Problem: find one of 12 crystals that contain tungsten with a mean nearest-neighbour distance of 2.0271 Å, allowing 0.0300 Å. Calculations use PBEsol in GPAW 26.7.0, one candidate at a time. Each candidate's mean atomic mass, known in advance, is given below.

```
candidate  structure  mean atomic mass (u)
Ru2W3Mo         Amm2                141.60
AlGaW4C2       P-6m2                107.01
WMoSi4          Cmme                 65.36
AgIrW2          Pmm2                166.94
Ti2W3Si4        C2/m                 84.40
Zr2W            Cmmm                122.10
TaW4Mo3           Pm                150.52
HfTaWC3         Imm2                 96.55
Al2WB2          Imm2                 51.88
Sr2WTeO8         I-4                 51.22
W5Mo3            R32                150.88
ZnNiW6          Pm-3                153.39
```

Among crystals that contain tungsten, a higher mean atomic mass mostly goes with a larger mean nearest-neighbour distance, according to earlier results. The search uses this rule. The first run concerns Ti2W3Si4 and gives 2.5634 Å. This result is too high. A crystal with a lower mean atomic mass is tried next. That is Al2WB2, with a mean atomic mass of 51.88 u. It gives 2.0325 Å. The condition is satisfied, and the search is complete after two runs.